At which pressure does the lattice parameter c of NaBH4O4 (P2_1/c) come to 5.8999 Å, within 0.0030 Å? We answer this with calculations using PET-OMAD-S+D3(BJ) in UPET 0.3.1. The settings available for the runs were 0, 0.5, 1 and 2 GPa, and no others.

At 0 GPa, the first calculation gives 5.9135 Å.
The value so far is too high. Since pressure usually shortens the lattice parameters, the next setting should lie on the side that corrects this, so we try 1 GPa, which gives 5.8820 Å.
Going by a straight line through the last two runs, the target lies at about 0.43 GPa. So the next run is at 0.5 GPa, the nearest possible setting, which gives 5.9007 Å.
The result is within the tolerance, so the search is complete after three runs in total.

The runs discussed so far are summarised below in the order in which they were performed.

| pressure (GPa) | c (Å) |
|---|---|
| 0 | 5.9135 |
| 1 | 5.8820 |
| 0.5 | 5.9007 |